For MnCdTe2 (P-3m1), the strain along [0001] under uniaxial stress is to be found at which the maximum atomic spin moment equals 3.585 μB to within 0.004 μB. The question is answered by calculations with LDA, using VASP. No settings other than -3, -2, -1 and 0 % were considered in the calculations.

First, a run at 0 % is performed, giving 3.668 μB. A value that was too high was obtained in the first run, which used one of the two extreme settings. The remaining candidates all lay on one side, and -2 % was taken next. The result was 3.621 μB.

A linear estimate through the last two results gives about -3.5 %. The closest available setting, -3 %, is used next and yields 3.586 μB. The deviation from the target is within the tolerance. The search was therefore closed.